We sought, among 12 crystals that contain copper, a crystal with an elastic constant C12 of 180.46 GPa, within 6.00 GPa. The elastic constant C12 was calculated for one candidate at a time with PET-OMAD-S in UPET. The following table lists, for each candidate, the formation energy established in earlier calculations.

| candidate | formation energy (eV/atom) |
|---|---|
| ZnCu2GeS4 (I-42m) | −0.4928 |
| Na2LiCuSe2 (P-6m2) | −0.8402 |
| ZnCu6Ge (P-6m2) | −0.0655 |
| TiCuRuW (P4mm) | −0.0837 |
| CuAgHgSiSe4 (I-4) | −0.2535 |
| Cu2AgRu (P3m1) | 0.2862 |
| HfInCu2 (Heusler) | −0.2033 |
| YCu2Pb (Heusler) | −0.2228 |
| AlCu2Ag (R3m) | −0.0948 |
| Mg3Cu3Sb4 (P-43m) | −0.0031 |
| Cu2HgBr4 (I-42m) | −0.4379 |
| GaCuS2 (I-42d) | −0.6169 |

Earlier results for crystals that contain copper show that those with a higher formation energy mostly have a higher elastic constant C12, and this trend was used to guide the choice of candidates.

For CuAgHgSiSe4, taken first, the result is 55.86 GPa. Being below the target, this result points to a higher formation energy. Mg3Cu3Sb4, with −0.0031 eV/atom, was therefore calculated next and gives 51.87 GPa. The calculation for Mg3Cu3Sb4 runs counter to the rule of thumb, indicating that factors other than the formation energy also play a role. Being below the target, this result points to a higher formation energy. Cu2AgRu, with 0.2862 eV/atom, was therefore calculated next and gives 181.70 GPa. With a value of 181.70 GPa, Cu2AgRu meets the target of 180.46 GPa after three runs.